I want to find, among 11 single layers, one with an electron affinity of 4.77 eV within 0.10 eV. Each candidate is calculated separately with LDA in PySCF. The geometries come from a prior relaxation with rVV10. I start from the band gaps found in earlier calculations, listed here for each candidate.

```
candidate	band gap (eV)
WTe2	1.00
BAs	0.78
GeSnBi4S8	0.63
WSe2	1.54
Ge2SeS	1.32
SnS	1.47
AlN	3.00
Al2Ge2Se5	0.16
Sb2Se3	0.70
BN	4.50
PtSnSe4	0.81
```

Among single layers, a larger band gap has mostly gone with a smaller electron affinity in earlier results, and this guides my choice.

First I calculate Ge2SeS: 3.93 eV.

Too low. I move to a smaller band gap and choose GeSnBi4S8 (0.63 eV), which gives 5.77 eV.

Linear estimate: a band gap of about 1.01 eV. Among the remaining crystals WTe2 is closest, with 1.00 eV, and I find 3.81 eV.

I draw a straight line through the last two results. It meets the target at a band gap near 0.82 eV, so I take PtSnSe4, with 0.81 eV, and get 4.81 eV.

The result is within the tolerance, so this is the crystal I wanted.